We screen 11 crystals of space group R3m for an effective hole mass of 1.611 mₑ, within 0.070 mₑ, calculating one candidate after another with PBEsol in VASP 6.6.1.

The table lists the minimum direct gap of the candidates, taken from earlier calculations.

| candidate | minimum direct gap (eV) |
|---|---|
| VGa3O7 | 3.319 |
| Ca2Zn3O5 | 1.247 |
| HfGeN2 | 1.369 |
| Rb2TeBr3Cl3 | 2.420 |
| ZnAl3GaCdO8 | 2.816 |
| RbLiTa2O6 | 2.539 |
| HgPb3Te4 | 0.629 |
| CsS3I | 1.444 |
| Zn3Ga2O6 | 0.938 |
| AlBAs2 | 0.526 |
| Zn4Te2SeS | 0.381 |

Among crystals of space group R3m, a larger minimum direct gap has mostly gone with a larger effective hole mass in earlier results. The search uses this as a guide. We start with HgPb3Te4, which gives 0.402 mₑ. Since the value falls short of the target, Rb2TeBr3Cl3 follows, with a larger minimum direct gap (2.420 eV) and a result of 1.616 mₑ. The result is within tolerance, and the search ends with this crystal after two runs.